### A worked search: the Debye temperature of crystals of space group R32

In this example we had 13 crystals of space group R32 and wanted to find one with a Debye temperature of 180.8 K, within 20.0 K. We calculated the Debye temperature with MACE-MPA-0 in MACE 0.3.16, one candidate at a time. The mean nearest-neighbour distance of each candidate was already known from earlier calculations. We listed these values in the table below.

\begin{tabular}{lr}
\hline
candidate & mean nearest-neighbour distance (Å) \\
\hline
MgSiO3 & 1.8538 \\
Ba3Al3Si2Ge & 2.8443 \\
HfCdO3 & 2.1257 \\
Ag5Sn & 2.9761 \\
Ni5Sn & 2.5353 \\
CrBiO3 & 2.1182 \\
LiCuBi2O6 & 1.9497 \\
Ta2CuAgO6 & 2.0525 \\
LaSc2AlO6 & 1.9694 \\
Sc3BiO6 & 2.1234 \\
GaInO3 & 2.0511 \\
AlInO3 & 1.9874 \\
CrMo2N3 & 2.0980 \\
\hline
\end{tabular}

Among crystals of space group R32, a larger mean nearest-neighbour distance had mostly gone together with a lower Debye temperature in earlier results. This pattern helped us decide which candidate to try.

We started with Ba3Al3Si2Ge. Its Debye temperature was 298.2 K.

This was too high, so next we chose a crystal with a larger mean nearest-neighbour distance: Ag5Sn, whose mean nearest-neighbour distance is 2.9761 Å. It gave 177.0 K.

The value lay within the tolerance, so this crystal was the one, and the search was complete after two runs.